Task: search 14 crystals that contain barium for a bulk modulus of 197 GPa within 6 GPa, running WC in SIESTA for one candidate at a time. Below, volume per atom for each candidate, taken from earlier calculations.

```
candidate                  volume per atom (Å³)
BaO (NiAs type)                           19.97
BaAgBi (P6_3/mmc)                         32.15
BaCa2PbSe (P4/mmm)                        36.58
Ba2TiPbO6 (Fm-3m)                         14.15
Ba2BiSbCl2O4 (Amm2)                       21.11
Ba2ZrPbO6 (P4/mmm)                        15.33
BaS2 (C2/c)                               28.62
BaNbO3 (cubic perovskite)                 13.64
BaSrPb2O6 (Fm-3m)                         15.95
BaSrHf2O6 (Fm-3m)                         14.08
BaTaO3 (cubic perovskite)                 13.55
BaIn3 (Cu3Au type)                        30.15
BaPbF6 (R-3m)                             15.82
BaAu2O2 (I4_1/amd)                        18.65
```

Earlier results for crystals that contain barium show that a larger volume per atom mostly goes with a lower bulk modulus. This guides the choice.

Candidate 1 is BaSrHf2O6, which gives 176 GPa.

Since the value is too low, BaTaO3 follows, its volume per atom being smaller at 13.55 Å³. It yields 197 GPa.

The search ends here: this crystal is the one sought, after two runs.